Which of 8 crystals of space group I4mm that contain oxygen has a band gap of 2.4 eV, within 0.1 eV? We calculate the band gap with MS2 in VASP 6.6.1, one candidate at a time. Before these calculations, all structures were relaxed with a different method, PBEsol. Each candidate is listed with its mean atomic mass, which is known beforehand.

```
candidate,mean atomic mass (u)
ZrSnPb2O6,72.0
HfTiSn2O6,56.0
BaTi2PbO6,53.6
Sr3NbAlO7,41.2
Sr3NbGaO7,44.8
Sr3HfTiO7,50.1
BaSn2PbO6,67.8
Sr3NbInO7,48.5
```

Among crystals of space group I4mm that contain oxygen, a higher mean atomic mass has mostly gone with a larger band gap in earlier results. This guides which candidate to try next.

We start with Sr3NbAlO7, which gives 0.3 eV. The result lies below the target, so we pick BaSn2PbO6, whose mean atomic mass of 67.8 u is higher. Its result is 1.5 eV. Since the result is below the target, the next candidate should have a higher mean atomic mass. We choose ZrSnPb2O6 (72.0 u), which gives 2.4 eV. This crystal therefore meets the target of 2.4 eV, and the search is complete.